**Search among crystals of space group P2_1/m by density**

Which of 15 crystals of space group P2_1/m has a density of 4.595 g/cm³, within 0.300 g/cm³? The density is calculated for one candidate at a time with MACE-MPA-0 in MACE. The mean atomic mass, already known, is listed for each candidate below.

```json
[
  {"candidate": "Ti3CN2", "mean atomic mass (u)": 31},
  {"candidate": "FeNiB2", "mean atomic mass (u)": 34},
  {"candidate": "ZrHfS4", "mean atomic mass (u)": 66},
  {"candidate": "NaBiO2", "mean atomic mass (u)": 66},
  {"candidate": "TiW", "mean atomic mass (u)": 116},
  {"candidate": "MgCuO2", "mean atomic mass (u)": 30},
  {"candidate": "ZrHfSe4", "mean atomic mass (u)": 98},
  {"candidate": "Na2SnSbCO7", "mean atomic mass (u)": 34},
  {"candidate": "Ge2SiN4", "mean atomic mass (u)": 33},
  {"candidate": "Cu2Pt", "mean atomic mass (u)": 107},
  {"candidate": "ZrHfO4", "mean atomic mass (u)": 56},
  {"candidate": "Si2GeP4", "mean atomic mass (u)": 36},
  {"candidate": "Ti2Ni2SiGe", "mean atomic mass (u)": 52},
  {"candidate": "LaSbTe3", "mean atomic mass (u)": 129},
  {"candidate": "HfMoS3", "mean atomic mass (u)": 74}
]
```

Among crystals of space group P2_1/m, a higher mean atomic mass has mostly gone with a higher density in earlier results, and the search uses this as a guide.

A first calculation, for FeNiB2, yields a density of 7.164 g/cm³.

With the value above the target, MgCuO2 is tried next for its lower mean atomic mass of 30 u. The result is 4.758 g/cm³.

With this crystal found, the search is complete after two runs.